**Band gap of SiGe3O8 (R-3) tuned by strain along [1-100] under uniaxial stress**

The question was at which strain along [1-100] under uniaxial stress the band gap of SiGe3O8 (R-3) came to 1.498 eV, within 0.007 eV. This was answered by PBEsol calculations in VASP. Runs were possible only at -1.6, -0.8, 0, +0.8 and +1.6 %.

A first calculation at 0 % gave 1.635 eV. Too high. With only one point the direction was not known, so a second run followed at -0.8 %, giving 1.639 eV. The last step went the wrong way, so the next run was at +0.8 %, on the other side. It gave 1.566 eV. From a straight line through the last two points, the target lay at about +2.29 %. At +1.6 %, the nearest available setting, the result was 1.497 eV. That met the target within the tolerance. The search was closed after four runs.